### Searching among crystals that contain germanium for a prescribed minimum direct gap

This section follows a search among 10 crystals that contain germanium for a minimum direct gap of 2.011 eV, within 0.100 eV, in which the candidates are calculated one at a time with LDA in Quantum ESPRESSO. The crystal structures used here had been relaxed beforehand with PBEsol. The table below lists the mean atomic mass, already known, for each of the candidates.

\begin{tabular}{lrr}
\hline
candidate & structure & mean atomic mass (u) \\
\hline
Cs2GeCl6 & Fm-3m & 61.2 \\
GePb4TeSe4 & R3m & 134.5 \\
NaLiTa2Ge2O10 & C2 & 43.6 \\
Si5GeN8 & F-43m & 23.2 \\
GeC & zinc blende & 42.3 \\
Si3GeSnC3 & C2 & 39.0 \\
MgGeAs2 & I-42d & 61.7 \\
Si2GeN4 & R3m & 26.4 \\
GeO2 & I-42d & 34.9 \\
Zr2SiGeO8 & Cmm2 & 34.3 \\
\hline
\end{tabular}

Earlier results for crystals that contain germanium show that those with a higher mean atomic mass mostly have a smaller minimum direct gap. This guides the choice among the candidates.

The search starts with GeO2, and the result is 3.935 eV. Being too high, this points towards a higher mean atomic mass. The candidate MgGeAs2, with a mean atomic mass of 61.7 u, gives 0.555 eV. The last two results, read as a straight line, place the target at a mean atomic mass of about 50.2 u. This points to NaLiTa2Ge2O10, the nearest of the remaining candidates at 43.6 u, which gives 3.361 eV. On a linear estimate from the last two results, the target corresponds to a mean atomic mass of roughly 52.3 u. The closest remaining candidate is Cs2GeCl6, at 61.2 u, which yields 1.998 eV. With this value inside the tolerance, the crystal in question has been found.